The task is to find the pressure that brings the Fermi velocity of Ti (P6/mmm) to 2.36 ×10⁵ m/s within 0.01 ×10⁵ m/s. I use rev-vdW-DF2 in CP2K for each run. Runs are only possible at 0, 2, 4 and 8 GPa.

My first calculation is at 0 GPa, and the result is 2.29 ×10⁵ m/s.

I began with the setting at the end of the range. The value there is too low, so the remaining candidates all lie on one side, and I continue with 2 GPa, which gives 2.34 ×10⁵ m/s.

Still not far enough. I move on to 8 GPa and obtain 2.47 ×10⁵ m/s.

Between 2 GPa and 8 GPa the result passes the target, so my next run is at 4 GPa. It yields 2.39 ×10⁵ m/s.

Between the neighbouring settings 2 GPa and 4 GPa the result passes the target of 2.36 ×10⁵ m/s, but neither comes close enough. The nearest is 2 GPa at 2.34 ×10⁵ m/s. Interpolating linearly, I estimate the target would be reached at about 2.8 GPa.